Which of the 15 point defects in crystals that contain zinc reaches a maximum gap near the Fermi level of 2.741 eV, within 0.100 eV, follows from calculations with HSE06 in the unnamed code, run for one candidate at a time. Earlier calculations provide the distance to the site's neighbours of every candidate. The table shows these values.

<table>
<tr><th>candidate</th><th>crystal structure</th><th>defect</th><th>mean distance to neighbours (Å)</th></tr>
<tr><td>ZnSiO3</td><td>R-3</td><td>12.5% Sn</td><td>2.02</td></tr>
<tr><td>ZnCu2SiS4</td><td>Pmn2_1</td><td>In-doped, cell of 32 atoms</td><td>2.64</td></tr>
<tr><td>ZnAg2SiTe4</td><td>I-4</td><td>Bi-doped, cell of 40 atoms</td><td>2.93</td></tr>
<tr><td>ZnSnP2</td><td>I-42d</td><td>Ge-doped, cell of 40 atoms</td><td>2.36</td></tr>
<tr><td>Sr2ZnSb2</td><td>Ibam</td><td>Te-doped, cell of 30 atoms</td><td>2.94</td></tr>
<tr><td>ScZn3AlO6</td><td>R3m</td><td>Ga-doped, cell of 44 atoms</td><td>1.88</td></tr>
<tr><td>Zn3P2</td><td>P4_2/nmc</td><td>Ag-doped, cell of 40 atoms</td><td>2.50</td></tr>
<tr><td>ZnAlPS</td><td>R3m</td><td>B-doped, cell of 64 atoms</td><td>2.03</td></tr>
<tr><td>Cu2ZnSnS4</td><td>I-42m</td><td>Nb-doped, cell of 32 atoms</td><td>2.36</td></tr>
<tr><td>ZnCdSi2P4</td><td>I-4</td><td>Hg-doped, cell of 40 atoms</td><td>2.52</td></tr>
<tr><td>ZnAg2SiS4</td><td>Pc</td><td>Ge-doped, cell of 32 atoms</td><td>2.22</td></tr>
<tr><td>Zn2Si2As3P</td><td>C2</td><td>Te-doped, cell of 32 atoms</td><td>2.63</td></tr>
<tr><td>Zn2GeSnAs4</td><td>I-4</td><td>Si-doped, cell of 40 atoms</td><td>2.39</td></tr>
<tr><td>ZnGeSb2</td><td>I-42d</td><td>Al-doped, cell of 32 atoms</td><td>2.69</td></tr>
<tr><td>ZnWO4</td><td>P2/c</td><td>Ag-doped, cell of 24 atoms</td><td>2.24</td></tr>
</table>

Among point defects in crystals that contain zinc, a larger distance to the site's neighbours mostly goes with a smaller maximum gap near the Fermi level, according to earlier results. The search uses this to choose candidates.

A calculation for Bi-doped ZnAg2SiTe4, the first candidate, gives a maximum gap near the Fermi level of 0.891 eV. Too low. A candidate with a smaller distance to the site's neighbours follows, namely Ag-doped Zn3P2 at 2.50 Å, and yields 0.915 eV. The value is too low, so B-doped ZnAlPS, with a smaller distance to the site's neighbours of 2.03 Å, comes next and gives 2.771 eV. This matches the target of 2.741 eV, and the search ends after three runs.